My aim is a crystal among 11 crystals that contain titanium with a shear modulus of 153.3 GPa, give or take 4.0 GPa. I run PET-OMAD-S calculations in UPET 0.3.1 for one candidate after another. Earlier calculations already provide the volume per atom of each candidate. I list these values here.

| candidate | volume per atom (Å³) |
|---|---|
| Ti5S4 (I4/m) | 15.927 |
| Ti3Ta2 (P3m1) | 17.301 |
| TiWSeS (P3m1) | 15.026 |
| Hf3TiN4 (Pm-3m) | 10.903 |
| TiAl (P-3m1) | 16.390 |
| TiTa5C6 (P-3m1) | 10.775 |
| HfTiSi4 (P2/c) | 14.849 |
| TiNbSi4 (F222) | 14.126 |
| TiSi5N8 (F-43m) | 8.763 |
| TiAlN2 (P4/mmm) | 8.981 |
| Ti2PN (R-3m) | 11.945 |

To choose the next candidate, I relied on earlier results for crystals that contain titanium: in these, a larger volume per atom mostly comes with a lower shear modulus. The first candidate is TiAl, with a shear modulus of 57.0 GPa. The value is below the target. I therefore chose TiTa5C6, with its smaller volume per atom of 10.775 Å³, and got 160.7 GPa. A straight line through the last two results puts the target at a volume per atom of about 11.176 Å³. Of the remaining candidates, Hf3TiN4 comes nearest (10.903 Å³), and it gives 155.7 GPa. I therefore ended the search here, since this is the crystal I set out to find.